The question addressed by these PBEsol calculations in VASP 6.6.1 is at which share of Al replaced by Ga the density of Al4CO4 (Cmc2_1) equals 3.64 g/cm³, within a tolerance of 0.06 g/cm³. Runs can be performed at 0, 37.5, 50, 87.5 and 100 %, and at no settings in between.

The first run, at 37.5 %, gives 3.54 g/cm³.
The value is below the target. Since one run alone does not indicate the direction, a second calculation follows at 87.5 %, yielding 4.55 g/cm³.
The runs at 37.5 % and 87.5 % lie on either side of the target, so 50 % is calculated next. This gives 3.82 g/cm³.
Both neighbouring settings, 37.5 % and 50 %, miss the tolerance, although the target of 3.64 g/cm³ lies between their results. The search therefore reports 37.5 % as the closest, with 3.54 g/cm³. Interpolating linearly between the two results gives an estimate of about 42 %.